Finding a target effective hole mass among crystals that contain cadmium

Which of 12 crystals that contain cadmium has an effective hole mass of 0.27 mₑ, within 0.03 mₑ? We calculate the effective hole mass for one candidate at a time with rSCAN in VASP. Before these calculations, we relax all crystal structures with r2SCAN. From earlier calculations, the band gap of every candidate is already known:

| candidate | structure | band gap (eV) |
|---|---|---|
| In2CdSe3S | P1 | 1.510 |
| MgZnCd3Te4Se | C222 | 1.397 |
| Mg3Zn2Cd3S8 | Pm | 2.398 |
| MgCd5SeS5 | P31m | 1.801 |
| In2CdSe2S2 | C2 | 1.623 |
| ZnCd5SeS5 | P31m | 1.540 |
| Cd4Hg2Te4SeS | C2 | 0.425 |
| La2CdNiO6 | R-3 | 1.484 |
| CaBe6CdS8 | P-42m | 3.398 |
| Mg3Zn2Cd3Se8 | Pm | 1.749 |
| ZnCd3HgTe4Se | C222 | 0.710 |
| Mg3Zn2Cd3Te8 | Pm | 1.597 |

The choice follows a trend in earlier results for crystals that contain cadmium: where the band gap is larger, the effective hole mass is mostly larger as well.

A calculation on MgCd5SeS5 opens the search and returns 0.46 mₑ.

Too high, so we turn to La2CdNiO6, whose band gap of 1.484 eV is smaller. It gives 1.82 mₑ.

For La2CdNiO6, the rule of thumb fails: the result moves away from the target. The band gap is therefore only a rough guide, and we keep searching. Since the value is too high, the next choice is Cd4Hg2Te4SeS, with a smaller band gap of 0.425 eV. The calculation returns 0.14 mₑ.

We next calculate ZnCd3HgTe4Se, whose band gap of 0.710 eV lies nearest to the estimate of about 0.507 eV from a straight line through the last two results. It gives 0.16 mₑ.

Too low, so we turn to MgZnCd3Te4Se, whose band gap of 1.397 eV is larger. It gives 0.26 mₑ.

With this result, the crystal matches the target, and the search finishes.